Among 9 crystals of space group Cm that contain copper, a crystal with a density of states near the Fermi level of 1.004 states/eV per atom, within 0.030 states/eV per atom, is sought. Calculations with PBEsol in FLEUR are carried out for one candidate after another. For all candidates, the mean atomic mass is known beforehand. The values are listed below.

| candidate | mean atomic mass (u) |
|---|---|
| Ni3CuSn2Bi | 98.0 |
| Co4Cu | 59.9 |
| Co2NiCu | 60.0 |
| Co2CuPt | 94.1 |
| InCo2Cu | 74.1 |
| Zn2Al5Cu3 | 45.6 |
| Co2CuAg | 72.3 |
| Al4Ni4CuIr | 59.8 |
| Al5Cu4Au | 58.6 |

For crystals of space group Cm that contain copper, earlier results indicate that the mean atomic mass and the density of states near the Fermi level mostly rise together. Candidates were therefore chosen on this basis. The calculation for the first candidate, Al4Ni4CuIr, yields 0.423 states/eV per atom. A crystal with a higher mean atomic mass is required, as the last value is too low. Co2CuPt, whose mean atomic mass is 94.1 u, yields 1.119 states/eV per atom. With the result too high, InCo2Cu is taken next, as its mean atomic mass of 74.1 u is lower. It gives 1.008 states/eV per atom. The target of 1.004 states/eV per atom is matched within the tolerance by this crystal, and the search was closed after three runs.